Setting the volume per atom of TaMoTe2S2 (P3m1) through control of pressure

Calculations with PBE+D3(BJ) in GPAW serve to establish the pressure at which TaMoTe2S2 (P3m1) attains a volume per atom of 20.76 Å³, within 0.05 Å³. The available runs are restricted to the settings 0, 1, 2 and 3 GPa.

A first calculation at 0 GPa gives 21.12 Å³. As the current value is too high and pressure lowers the volume per atom, the search moves to 2 GPa. The result there is 20.39 Å³. A straight line through the last two runs reaches the target at about 1.0 GPa. The nearest available setting is 1 GPa, which gives 20.73 Å³. The value is within the tolerance of the target, so the search stops here, after three runs in total.